Searching crystals that contain zinc for a given effective electron mass

This search looks for a crystal with an effective electron mass of 0.088 mₑ, within 0.009 mₑ, among 13 crystals that contain zinc. The effective electron mass is calculated with RPBE in SIESTA, one candidate at a time. PBE was used for an earlier relaxation of the crystal structures.

Earlier calculations provide the starting data. The table lists the band gap for each candidate.

| candidate | band gap (eV) |
|---|---|
| MgZnSiGeO6 (R3) | 3.5 |
| Mg5ZnO6 (P2/m) | 3.6 |
| Mg2ZnCdS4 (P3m1) | 2.2 |
| MgZn4Te5 (R3m) | 1.5 |
| ZnBe5O6 (Cm) | 4.2 |
| InGaZnO4 (R3m) | 1.3 |
| ZnSiN2 (P3m1) | 0.7 |
| MgZn6O7 (Cm) | 1.2 |
| Mg2Zn2HgTe5 (R3m) | 0.9 |
| Zn2GeSnO6 (R3) | 1.8 |
| Mg2ZnHgTe4 (R3m) | 0.9 |
| K2Zn3P2Br2 (Ima2) | 2.5 |
| ZnCdPb6Se8 (P2/m) | 0.6 |

Earlier results cover crystals that contain zinc. They show that a larger band gap mostly comes with a larger effective electron mass. The workflow uses this to pick candidates. Candidate one is Mg2ZnCdS4. It yields 0.212 mₑ. Since the value is too high, the next crystal needs a smaller band gap. Mg2Zn2HgTe5 has a band gap of 0.9 eV. Its calculated value is 0.091 mₑ. This crystal meets the tolerance. The search among candidates is complete.